At which biaxial strain in the (001) plane does the density of states near the Fermi level of HfWO4 (Pmn2_1) come to 0.41 states/eV per atom, within 0.01 states/eV per atom? I tried to answer this with PBE calculations in Quantum ESPRESSO 7.5. The settings available to me were limited to -1.2, 0, +1.2 and +2.4 %.

I started at 0 % and got 0.36 states/eV per atom.

Too low, but a single run does not show which way the value moves. A second run at +1.2 % gives 0.39 states/eV per atom.

Fitting a straight line to the last two runs points to about +2.0 %. The nearest setting, +2.4 %, gives 0.42 states/eV per atom.

That is close enough to the target of 0.41 states/eV per atom, so the search ends after three runs.